## Volume per atom of PbO (Pbcm) as a function of pressure

The aim is to find the pressure for which PbO (Pbcm) has a volume per atom of 18.163 Å³, with a tolerance of 0.090 Å³. Each run is a calculation with r2SCAN+rVV10 in VASP 6.6.1. Results can be looked up for the settings 0, 1, 2, 3 and 4 GPa, but not for any intermediate setting.

A first calculation at 0 GPa yields 19.229 Å³.

At this point the result is too high. It is known that pressure lowers the volume per atom. The search therefore continues with 2 GPa, and the value becomes 18.110 Å³. With this result the target of 18.163 Å³ is met, and the search ends.